It was to be found which of 9 crystals of two elements reaches a density of 3.985 g/cm³, within 0.200 g/cm³. For this, the candidates were calculated one at a time with optB88-vdW, using SIESTA.

The following table lists the mean atomic mass of each candidate, as already known:

| candidate | mean atomic mass (u) |
|---|---|
| PbO (zinc blende) | 111.60 |
| CaF2 (Pnma) | 26.02 |
| ScSe (NiAs type) | 61.96 |
| TaSi2 (I4/mmm) | 79.04 |
| ScBi (rock salt) | 126.97 |
| ZnSe (NiAs type) | 72.18 |
| SrZn5 (P6/mmm) | 69.09 |
| InN (zinc blende) | 64.41 |
| Ag2O (Pn-3m) | 77.25 |

Earlier results for crystals of two elements show that those with a higher mean atomic mass mostly have a higher density, and this was used to guide the choice of candidates. The first candidate taken was PbO, and its density came out as 8.053 g/cm³. To bring the result down, ScSe was taken next, as its mean atomic mass of 61.96 u is lower. It gave 4.904 g/cm³. The result exceeded the target, and CaF2, whose mean atomic mass was 26.02 u, was chosen for its lower mean atomic mass. It gave 3.453 g/cm³. No crystal meeting the criteria was identified in three runs. A mean atomic mass in the range 26.02 u to 61.96 u is indicated by the results and by the rule used for the search, but no candidate that has not yet been tried lies in that range. The best result, 3.453 g/cm³, was obtained for CaF2.